Goal: find which of 12 crystals that contain antimony has a volume per atom of 26.3 Å³, within 0.3 Å³. We calculate the volume per atom one candidate at a time with LDA in CP2K.

The mean atomic mass of each candidate is already known:

| candidate | structure | mean atomic mass (u) |
|---|---|---|
| Cd6SbAs3 | R-3m | 102.1 |
| Ga4SbP3 | P-43m | 61.7 |
| ZnAlSbSe | R3m | 73.3 |
| Sb2As2Te3Se3 | Cm | 101.3 |
| BiSbSe3 | R3m | 113.5 |
| AlGa2SbAs2 | Cm | 73.0 |
| Ga2SbP | I-42d | 73.0 |
| Al2In2SbAs3 | R3m | 78.8 |
| GaBSbN | P3m1 | 54.1 |
| ScGeSbTe4 | R3m | 107.1 |
| BiSbTe3 | P2/m | 142.7 |
| Ga4SbAs2P | P-42m | 72.7 |

Earlier results for crystals that contain antimony show that those with a higher mean atomic mass mostly have a larger volume per atom, which helps pick the next candidate.

The first run is AlGa2SbAs2, giving 24.0 Å³.

Too low, so we chose Al2In2SbAs3, with a higher mean atomic mass of 78.8 u. It gives 26.3 Å³.

That matches 26.3 Å³ within the tolerance, so this is our crystal.